We have 8 crystals of four elements and want one with a transverse speed of sound of 1.8 km/s, give or take 0.1 km/s. The transverse speed of sound is obtained from PBEsol calculations in the unnamed plane-wave code, for one candidate after another. The mean nearest-neighbour distance of each candidate is known from earlier calculations and is listed below.

```
candidate   structure  mean nearest-neighbour distance (Å)
CaCdSi2O6        C2/c                                1.747
Zr2HfSi3N8         P1                                1.806
LaYNb2O8           C2                                1.963
Cd5HgSeS5        P31m                                2.532
MgAg2SnS4       I-42m                                2.449
Hg5TeSeS3         R3m                                2.589
Al2Ga2InN5       Imm2                                1.946
SiGePb6O2      P4/mmm                                2.665
```

We choose with a rule drawn from earlier results for crystals of four elements: a larger mean nearest-neighbour distance mostly means a lower transverse speed of sound.

We calculate Hg5TeSeS3 first and obtain 1.3 km/s. The result lies below the target. We therefore move to MgAg2SnS4, with a smaller mean nearest-neighbour distance of 2.449 Å, and obtain 1.9 km/s. The result for MgAg2SnS4, 1.9 km/s, lies within the tolerance, so we stop here.